Which of 15 crystals that contain lutetium comes to a band gap of 0.7 eV, give or take 0.1 eV? To find out, RPBE calculations in SIESTA 5.4.2 are run for one candidate at a time. The crystal structures used here had been relaxed beforehand with PBEsol. Already known for all of them, the mean atomic mass is shown in the following table.

| candidate | structure | mean atomic mass (u) |
|---|---|---|
| LuY3S3O3 | Pm | 59 |
| Lu3YS3O3 | Pm | 76 |
| LuSbAs | C2 | 124 |
| LaLuO3 | P2_1/m | 72 |
| LaLuAl2O6 | R32 | 46 |
| CsLu2AsC | P4mm | 114 |
| LaLuO3 | P-3m1 | 72 |
| LuAlO3 | P-3m1 | 50 |
| LaLuY2O6 | P3m1 | 59 |
| LuYTa2O8 | C2 | 63 |
| Lu2Y2S3O3 | Pm | 67 |
| La2LuScO6 | Pm | 59 |
| LuYO3 | P-3m1 | 62 |
| Lu4S3O3 | Pm | 84 |
| LuScO3 | P-3m1 | 54 |

Earlier results for crystals that contain lutetium show that those with a higher mean atomic mass mostly have a smaller band gap, and this guides the choice of candidates.

Starting with LaLuY2O6, the calculation gives 4.0 eV. Since the result lies above the target, the next candidate should have a higher mean atomic mass. The crystal CsLu2AsC, with 114 u, gives 0.7 eV. This result lies within the tolerance, and the crystal is the one sought.